Which of 15 crystals that contain tellurium has a formation energy of -0.754 eV/atom, within 0.030 eV/atom? We calculate the formation energy one candidate at a time with PBE in VASP. Each candidate's mean atomic mass, known in advance, is given in the table.

```
candidate            structure  mean atomic mass (u)
MgIn4CdTe8               F-43m                115.49
CuAg2TeS3I                  Cm                 78.75
MnHgTe2                  P-4m2                127.68
FeAuTe2                  P-3m1                127.00
LaFeTe3       cubic perovskite                115.51
Zn2Hg2Te2SeS                Pm                112.27
AgSbTe2                   R-3m                121.21
Mg2Zn2Te3Se                R3m                 80.14
NbTeO                     Cmmm                 78.83
GeBi2Te2S2               I-4m2                115.70
ZnTe                    P6_422                 96.49
Cd5Te2Se2S                  Cm                100.73
Zn6TeSeS4                 P3m1                 60.59
V2Te3                      R-3                 96.94
Zn4TeO3                  P-43m                 54.64
```

Among crystals that contain tellurium, previous calculations indicate that those with a higher mean atomic mass tend to have a higher formation energy. The search uses this trend. The search begins with NbTeO. Its calculated formation energy is -1.220 eV/atom. This is too low, so a crystal with a higher mean atomic mass follows: Zn2Hg2Te2SeS, with 112.27 u. It gives -0.316 eV/atom. Linear estimation gives a mean atomic mass of about 96.07 u for the target. Among the candidates left, ZnTe lies nearest at 96.49 u, and its result is -0.313 eV/atom. Contrary to the expected trend, ZnTe moves the result away from the target. The mean atomic mass is clearly not the whole story. Since the value lies above the target, we choose Mg2Zn2Te3Se, a crystal with a lower mean atomic mass (80.14 u). It returns -0.748 eV/atom. This crystal meets the target of -0.754 eV/atom within the tolerance, so the search stops here.